Question: at which biaxial strain in the (001) plane does the volume per atom of GeSnTe2 (Pm) reach 32.992 Å³, within 0.090 Å³? Calculations with PBE in GPAW answer it. Calculations can be done at 0, +1, +2 and +3 % and at no other settings.

Starting at 0 % gives 31.174 Å³. Because stretching a crystal usually gives it more volume, a value that is too low points to +2 % as the next setting. It gives 32.365 Å³. Drawing a straight line through the last two results puts the target near +3.1 %. The closest available setting is +3 %, which gives 32.965 Å³. The result is within tolerance, which ends the search after three runs.